Goal for Si2Ge (C2/m): find the strain along [100] under uniaxial stress that gives a mean nearest-neighbour distance of 2.3732 Å, to within 0.0006 Å. Runs are done in LAMMPS 22 Jul 2025 at the Tersoff level. Calculations are limited to 0, +1.2, +2.4 and +3.6 %.

Run 1, at 0 %, yields 2.3674 Å. So far the value is too low. Known from physics: stretching a crystal usually moves its atoms apart. Next run uses +2.4 % and gives 2.3760 Å.

On a linear estimate the target lies at about +1.6 %. The closest setting that can be run is +1.2 %: 2.3728 Å. This meets the target of 2.3732 Å. Search ends.